**Control of volume per atom in FeNiB2 (Amm2) by biaxial strain in the (001) plane**

Using MACE-MPA-0 in MACE, runs at several settings of the biaxial strain in the (001) plane are made until the volume per atom of FeNiB2 (Amm2) lies within 0.020 Å³ of 7.710 Å³. Calculations are available only at -2.4, -1.2, 0, +1.2 and +2.4 %.

A first calculation at 0 % gives 7.828 Å³. It is known that stretching a crystal usually gives it more volume. With the value so far too high, the search moves to −1.2 %, which yields 7.719 Å³. The result lies within the tolerance, so the search stops here.